Which of 10 crystals that contain germanium has a minimum direct gap of 2.120 eV, within 0.100 eV? We calculate the minimum direct gap with MS2 in VASP 6.6.1, one candidate after another. The following table shows the mean nearest-neighbour distance of each candidate, taken from earlier calculations.

```
candidate,structure,mean nearest-neighbour distance (Å)
Ca2Ge,antifluorite,3.1019
SiGeO4,Cmmm,1.8062
SiGe,Ama2,2.3779
GeS2,I-42d,2.2168
SiGe3O8,Immm,1.8330
CsGeCl3,cubic perovskite,2.8504
TiGe3O8,Immm,1.9047
Si7GeSn2,Imm2,2.4249
Ge3SnO8,Immm,1.9139
Cs2PtGe2,P-3m1,2.8055
```

Earlier results establish a rule that holds for crystals that contain germanium: as the mean nearest-neighbour distance rises, the minimum direct gap mostly falls. This rule steers the search.

The search starts at SiGe3O8, whose minimum direct gap is 2.499 eV.

The value exceeds the target, so we move to TiGe3O8, whose mean nearest-neighbour distance of 1.9047 Å is larger. It gives 2.094 eV.

The result matches the target within the tolerance, which identifies this crystal as the one sought.